Calculations with PBE in VASP, one candidate at a time, are used to find which of 12 crystals that contain silicon has a maximum zone-centre phonon frequency without LO shift of 317.1 cm⁻¹, within 30.0 cm⁻¹. We start from known values. The mean nearest-neighbour distance of each candidate has been calculated before, and the table shows the results.

```
candidate              mean nearest-neighbour distance (Å)
TiNiSi (half-Heusler)                                 2.41
WMoSi4 (C2/m)                                         2.61
Si2P2O (Cmc2_1)                                       1.90
IrMoSi (half-Heusler)                                 2.54
Si3N4 (Fd-3m)                                         1.82
SiGe2 (fluorite)                                      2.69
Ir2SiGe (P2_1)                                        2.51
SiO2 (rutile)                                         1.78
ZnSiP2 (P3m1)                                         2.27
SiO2 (C2)                                             1.63
Ru2SiGe (P4/mmm)                                      2.59
Si3Ge3N8 (P-6)                                        1.78
```

Among crystals that contain silicon, a larger mean nearest-neighbour distance mostly goes with a lower maximum zone-centre phonon frequency without LO shift, according to earlier results. This helps us choose the next candidate.

A calculation for Si2P2O comes first and yields 865.8 cm⁻¹.

This is too high, so we turn to a crystal with a larger mean nearest-neighbour distance: IrMoSi, with 2.54 Å. It gives 283.6 cm⁻¹.

A straight line through the last two results puts the target at a mean nearest-neighbour distance of about 2.50 Å. Of the remaining crystals, Ir2SiGe comes nearest (2.51 Å), and it gives 305.8 cm⁻¹.

This crystal meets the requirement, and we stop here after three runs.